### Looking for the right formation energy among crystals that contain aluminium

Which of these 11 crystals that contain aluminium has a formation energy of -1.9727 eV/atom, within 0.0700 eV/atom? We find out by calculating formation energy for one candidate after another with SevenNet-0 in SevenNet 0.13.0.

For each candidate, the mean nearest-neighbour distance is already known from earlier calculations, as shown in the table.

| candidate | structure | mean nearest-neighbour distance (Å) |
|---|---|---|
| AlInS3 | R-3 | 2.4452 |
| La2ScAlO6 | P-6m2 | 2.0648 |
| Zn2AlGa3O8 | R-3m | 1.9727 |
| Zr10Al3P3 | P-62m | 2.7541 |
| AlBN2 | P-4m2 | 1.7025 |
| Al3Sb2P | I-4m2 | 2.5436 |
| AlCu3 | Pmmm | 2.5718 |
| TiTaAl2 | Pmmm | 2.7869 |
| ErMn2AlAs | I4mm | 2.5442 |
| AlInBiAs | Pm | 2.6174 |
| AlGa2InS6 | R3 | 2.4171 |

In crystals that contain aluminium, the trend from earlier results is that the formation energy is mostly higher where the mean nearest-neighbour distance is larger. We'll let that guide the choice. First up is TiTaAl2: -0.3718 eV/atom. The value being too high, the search turns to AlGa2InS6, which has a smaller mean nearest-neighbour distance (2.4171 Å). Its calculated value is -0.5959 eV/atom. Too high. Next is Zn2AlGa3O8, whose mean nearest-neighbour distance is smaller at 1.9727 Å, and it gives -2.0155 eV/atom. So the search stops here: this crystal is the one, found after three runs.